For SrIn2S4 (Cccm), we search for the share of In replaced by Al that brings the formation energy to -1.37 eV/atom within 0.02 eV/atom. Each run is a PET-OMat-S+D3(BJ) calculation in UPET 0.3.1. The choice is limited to 0, 25, 50, 75 and 100 %. Runs at other settings are not possible.

Our starting point is 75 %, which gives -1.46 eV/atom. Too low so far. We need a second point to see the trend, and a run at 50 % gives -1.37 eV/atom. The result lies within the tolerance, which completes the search after two runs.